Finding the strain along [0001] under uniaxial stress that gives Ti2Ta2NbC5 (R3m) a chosen mean nearest-neighbour distance

This section determines the strain along [0001] under uniaxial stress that brings the mean nearest-neighbour distance of Ti2Ta2NbC5 (R3m) to 2.1954 Å within 0.0004 Å. The calculations use MACE-MPA-0 in MACE. Our calculations admit no settings other than -3, -2, -1 and 0 %.

The first run, at -3 %, gives 2.1928 Å. So far the value is too low. Given that stretching a crystal usually moves its atoms apart, the search turns to -2 %, where the calculation yields 2.1954 Å. With this value inside the tolerance, the search stops. It takes two runs in all.